**Candidates among crystals of space group R-3m for a chosen density**

The search covers 10 crystals of space group R-3m, and ends when a candidate with a density of 6.06 g/cm³, within 0.09 g/cm³, is found. Each PBE+D3 calculation is done in CP2K 2026.2.

The table below gives the known mean atomic mass of every candidate.

| candidate | mean atomic mass (u) |
|---|---|
| LiZn | 36.2 |
| In2Se3 | 93.3 |
| BaGeF6 | 40.5 |
| InP | 72.9 |
| LiAgH2 | 29.2 |
| BP | 20.9 |
| AlCuO2 | 30.6 |
| SiGe | 50.4 |
| LiSbSe2 | 71.7 |
| CdPbS2 | 95.9 |

Among crystals of space group R-3m, a higher mean atomic mass has mostly gone with a higher density in earlier results. The search uses this to pick the next candidate. The first candidate is LiZn, with a density of 4.32 g/cm³. As the result is too low, the search moves to a higher mean atomic mass, choosing LiSbSe2 (71.7 u). This gives 5.15 g/cm³. Since this lies below the target, the next candidate is CdPbS2, with a higher mean atomic mass of 95.9 u. It gives 6.82 g/cm³. On a linear estimate, the target corresponds to a mean atomic mass near 84.9 u. Among the remaining crystals In2Se3 is closest, at 93.3 u, and its result is 6.00 g/cm³. With this result the crystal sought has been found, and the search ends.